The question considered here is which biaxial strain in the (111) plane gives Cu3Pd (Cu3Au type) a maximum zone-centre phonon frequency without LO shift of 242.4 cm⁻¹, to within 0.3 cm⁻¹. It is answered with PET-OMAD-S calculations carried out in UPET. The set of settings at which calculations were possible is limited to -1, 0, +1 and +2 %.

A first run is made at 0 %, giving 244.3 cm⁻¹. This value is too high. Since a single run does not indicate in which direction to proceed, a second calculation is made at −1 %, which yields 254.2 cm⁻¹. This step proved to be in the wrong direction, and the next calculation is made on the other side, at +1 %. The value obtained is 242.6 cm⁻¹. The target is thus reached within the tolerance, and the search ends here.